Which of the 12 crystals that contain bromine reaches a volume per atom of 22.7 Å³, within 1.0 Å³? We answer this by calculating candidates one at a time with PBEsol in GPAW. The following table lists the mean atomic mass of each candidate, known before the search.

| candidate | structure | mean atomic mass (u) |
|---|---|---|
| Au2IBr | R3m | 150 |
| Cs2SeBr6 | Fm-3m | 92 |
| InSnBrO3 | Pmmm | 60 |
| CsPbIBr2 | P4/mmm | 125 |
| Cs4IBr3 | Pm-3m | 112 |
| Ca6P3Br2Cl | P31m | 44 |
| Rb5PBr2 | P4/mmm | 77 |
| In2IBr | C2/m | 109 |
| Cs2SeI3Br3 | R3m | 107 |
| Li4BrCl3 | C2/m | 27 |
| Cs2SnI5Br | I4mm | 122 |
| Y3C2Br | P-3m1 | 62 |

A useful guide comes from earlier results for crystals that contain bromine: where the mean atomic mass is higher, the volume per atom is mostly larger as well. Our first calculation was for InSnBrO3. Its volume per atom is 15.7 Å³. The result is below the target, which points to a crystal with a higher mean atomic mass. Next is Rb5PBr2 (77 u), giving 59.0 Å³. The last two results define a straight line that reaches the target at a mean atomic mass of about 63 u. Among those left, Y3C2Br is closest (62 u), and its result is 18.9 Å³. After three runs, we stop here without a suitable crystal. To meet the target of 22.7 Å³, the mean atomic mass should lie between 62 u and 77 u, as both our results and the search rule indicate. No remaining candidate has mean atomic mass in that interval. The closest we came was Y3C2Br, with 18.9 Å³.